Matching a band gap within crystals that contain bismuth

Among 14 crystals that contain bismuth, one with a band gap of 3.1 eV (tolerance 0.2 eV) is wanted. Candidates are calculated singly with HSE06 in VASP 6.6.1. The geometries used here were relaxed with PBEsol in a separate step. The mean atomic mass is available for each candidate beforehand:

```
candidate        structure  mean atomic mass (u)
CaAuBi        half-Heusler                148.68
LaAl2BiO6         P4_2/mcm                 49.78
Li7BiO6                 R3                 25.25
Hg2BiSbAs2              Pc                146.96
MgBi2O6               C2/m                 59.81
Sr2ScBiO6              R-3                 52.52
Sn2Pb4Bi2O13          Imm2                 80.58
CdSnBiP                R3m                117.77
Pb2BiAsO6           P4/mmm                 79.43
LaAl2BiO6           P4/nbm                 49.78
CaPb2Bi2             P-3m1                174.49
RuBiO3                 R3c                 71.61
BiVO4               I4_1/a                 53.99
LiMgBi        half-Heusler                 80.08
```

In earlier results for crystals that contain bismuth, the band gap is mostly smaller where the mean atomic mass is higher. The search relies on this within these crystals. First, LaAl2BiO6 (P4/nbm) is calculated, giving a band gap of 4.1 eV. Since the value is too high, we choose Pb2BiAsO6, whose mean atomic mass is higher at 79.43 u. The result is 0.0 eV. A straight line through the two latest results suggests a mean atomic mass of about 57.01 u. The next run is for MgBi2O6, at 59.81 u, and gives 1.6 eV. That is too low, so a crystal with a lower mean atomic mass comes next: Sr2ScBiO6, with a mean atomic mass of 52.52 u. It gives 3.7 eV. Too high. The next candidate, BiVO4, has a higher mean atomic mass of 53.99 u and gives 3.2 eV. This crystal meets the target of 3.1 eV within tolerance, so the search stops.